This part of the report searches for the biaxial strain in the (0001) plane that gives ReMoTe2S2 (P3m1) a density of states near the Fermi level of 0.439 states/eV per atom, within 0.005 states/eV per atom, based on calculations with PBE+D3(BJ) in GPAW. Only the settings -2, -1, 0, +1 and +2 % were available for the runs.

At 0 %, the first calculation gives 0.425 states/eV per atom. The result is below the target, but with only one run it is not clear in which direction to change the setting, so I ran a second calculation at -1 %, giving 0.411 states/eV per atom. Drawing a straight line through the last two results, the target would be reached at about +1.0 %. The closest setting available is +1 %, and it gives 0.452 states/eV per atom. Neither 0 % nor +1 % meets the tolerance, although the target of 0.439 states/eV per atom lies between their results and the two settings are neighbours. The closest result is 0.452 states/eV per atom, from +1 %. Drawing a straight line between both results gives about +0.5 % for the target.

All the runs discussed so far are summarised below in the sequence in which they were performed.

```
strain (%)	DOS within 0.2 eV of the Fermi level (states/eV per atom)
0	0.425
-1	0.411
1	0.452
```